# Tuning the density of SiGeO4 (C222_1) by biaxial strain in the (001) plane

This section determines, by PBEsol calculations in VASP 6.6.1, the biaxial strain in the (001) plane that brings the density of SiGeO4 (C222_1) to 3.04 g/cm³ within 0.01 g/cm³. Runs can be performed at 0, +1, +2 and +3 %, and at no other setting.

The search begins at 0 %, where the value obtained is 3.11 g/cm³.

It is known that stretching a crystal usually lowers its density. With the present value too high, the next run uses +1 % and gives 3.06 g/cm³.

The change was in the correct direction but too small. Continuing to +2 % gives 3.00 g/cm³.

Between the neighbouring settings +1 % and +2 % the result passes 3.04 g/cm³, yet both results lie outside the tolerance. The best available setting is +1 %, giving 3.06 g/cm³. A linear estimate puts the target at roughly +1.3 %.